At what share of Sb replaced by Bi does the lattice parameter a of VFeSb (half-Heusler) reach 5.89 Å, within 0.01 Å? Calculations with r2SCAN in the unnamed plane-wave code answer this. Only 0, 25, 50, 75 and 100 % are open to calculation.

The first setting tried is 50 %. It yields 5.82 Å. The value is too low, and one point gives no direction. A second run at 0 % gives 5.75 Å. By a linear estimate, the target lies at about 100 %. The closest available setting is 100 %, and it gives 5.89 Å. Close enough to the target of 5.89 Å. The search ends after three runs.

Here are all the runs, in the order they were done.

```
share replaced (%)  a (Å)
50                   5.82
0                    5.75
100                  5.89
```